## Screening crystals that contain hafnium for a target longitudinal speed of sound

Problem: which of 16 crystals that contain hafnium has a longitudinal speed of sound of 4.651 km/s, within 0.100 km/s? The longitudinal speed of sound is calculated for one candidate at a time with PET-OMAD-S in UPET 0.3.1. For every candidate, the mean atomic mass is known in advance:

```
candidate    structure  mean atomic mass (u)
Zr3HfC4          Pm-3m                  62.5
Hf3Ti2NbN6        C2/m                  67.3
Hf4InAg           C2/m                 156.1
ZrHfGa            Ima2                 113.1
HfTa2NbC4         Pmm2                  85.2
HfSi5C6             R3                  32.6
Y4HfN5            I4/m                  60.4
Hf3Pd5          P4/mmm                 133.4
HfTi2SiC4         P3m1                  43.8
HfTaNb4N6         Amm2                  67.9
ZrHfC2          P4/mmm                  73.4
HfTiC              R3m                  79.5
HfPtSi            Pnma                 133.9
Hf2TaC3           Immm                  95.7
HfIr3       Cu3Au type                 188.8
Ba2HfO4         I4/mmm                  73.9
```

Here we rely on earlier results for crystals that contain hafnium, in which a higher mean atomic mass mostly goes together with a lower longitudinal speed of sound.

For HfTiC, the first candidate, the result is 4.795 km/s. Too high, then. Next is HfTa2NbC4, whose mean atomic mass of 85.2 u is higher, and it yields 6.232 km/s. Against the rule of thumb, the result for HfTa2NbC4 moved away from the target, so mean atomic mass is not all that counts. The search continues. To bring the result down, the search picks a crystal with a higher mean atomic mass: HfPtSi (133.9 u). It gives 4.703 km/s. Since this crystal meets the target, the search is complete after three runs.